**Search of crystals of space group P6_3/mmc for a given density**

Target: density of 2.53 g/cm³, tolerance 0.40 g/cm³, among 11 crystals of space group P6_3/mmc. Density is computed per candidate, using PBE in the unnamed plane-wave code. Known mean atomic mass for each candidate:

```
candidate  mean atomic mass (u)
NaH3                       6.50
HfTa                     179.72
V2Cd                      71.43
Pb                       207.20
Sc2BN                     28.68
Ti2W3                    129.45
Ta3Cd                    163.81
Bi2C                     143.32
HfAl2N3                   45.75
InB3                      36.81
V2Be                      36.97
```

Among crystals of space group P6_3/mmc, earlier results link a higher mean atomic mass to a higher density in most cases. The search uses this to pick the next candidate.

1. First candidate: HfTa. Density: 10.69 g/cm³.
2. This is too high, so a crystal with a lower mean atomic mass comes next: V2Be, whose mean atomic mass is 36.97 u. It gives 4.99 g/cm³.
3. The result is above target, so NaH3, with a lower mean atomic mass of 6.50 u, is next. It gives 1.17 g/cm³.
4. Linear estimate: mean atomic mass near 17.35 u. Sc2BN, at 28.68 u, is nearest among those left and gives 2.69 g/cm³.

The result is close enough to 2.53 g/cm³, so this crystal is the one. Search finished.